### Setting the density of K5CuSe3 (P-62m) by biaxial strain in the (0001) plane

Objective: find the biaxial strain in the (0001) plane at which the density of K5CuSe3 (P-62m) reaches 2.51 g/cm³, within 0.01 g/cm³. Method: PET-OMat-S calculations in UPET 0.3.1. Only the settings -1.5, -0.75, 0, +0.75 and +1.5 % can be run.

At −1.5 %, the first result is 2.59 g/cm³. Value so far: too high. Known behaviour: stretching a crystal usually lowers its density. Next setting: −0.75 %, result 2.55 g/cm³. From a straight line through the two latest results, the target falls at roughly 0.00 %. The closest available setting is 0 %. It yields 2.51 g/cm³. This is within tolerance of the target, and the search ends.